Task: find which of 12 crystals of three elements has an elastic constant C11 of 144.0 GPa, within 10.0 GPa. The elastic constant C11 is calculated for one candidate at a time with SevenNet-l3i5 in SevenNet.

The candidates and their mean nearest-neighbour distances, as obtained in earlier calculations, are listed here.

```
candidate	structure	mean nearest-neighbour distance (Å)
CuAg2Mo2	I4mm	2.692
InAgSe	P4/mmm	2.836
MnCoB2	I-4m2	1.961
VMoN2	P3m1	2.106
Sc3In2N5	I4/mmm	2.264
Al2NiCu2	R3m	2.526
MgPtSb	half-Heusler	2.753
TaWC	R3m	2.135
CrMo3N4	P-3m1	2.148
Ca3ZnO4	P4/mmm	2.249
Si2Sn3C3	P3m1	2.072
CoCuPt	P3m1	2.538
```

In earlier results for crystals of three elements, mean nearest-neighbour distances and elastic constants C11 mostly moved in opposite directions: a larger mean nearest-neighbour distance, a lower elastic constant C11. This trend guides the selection here.

The first candidate is CuAg2Mo2. Its elastic constant C11 comes out as 237.7 GPa. This is too high, so a crystal with a larger mean nearest-neighbour distance is next: InAgSe, with 2.836 Å. It gives 44.1 GPa. By a linear estimate the target corresponds to a mean nearest-neighbour distance of about 2.762 Å. The nearest remaining candidate, MgPtSb (2.753 Å), gives 117.5 GPa. Status after three runs: no crystal found. The results and the search rule place the mean nearest-neighbour distance of the wanted crystal between 2.692 Å and 2.753 Å, and no remaining candidate has a mean nearest-neighbour distance there. Closest so far: MgPtSb, with 117.5 GPa.